# Choosing the share of Te replaced by Se that gives MgGa2Te4 (I-4) a target volume per atom

Using the unnamed code and PBEsol, we search for the share of Te replaced by Se at which MgGa2Te4 (I-4) reaches a volume per atom of 29.766 Å³ within 0.300 Å³. Calculations are available only at the following settings: 0, 25, 50, 75 and 100 %.

We begin at 0 % and obtain 31.430 Å³.

Here the first result is too high, and it came from an extreme setting. That leaves settings on one side only. Taking 25 % next, we obtain 29.821 Å³. We have reached the target of 29.766 Å³ within the tolerance, so we stop.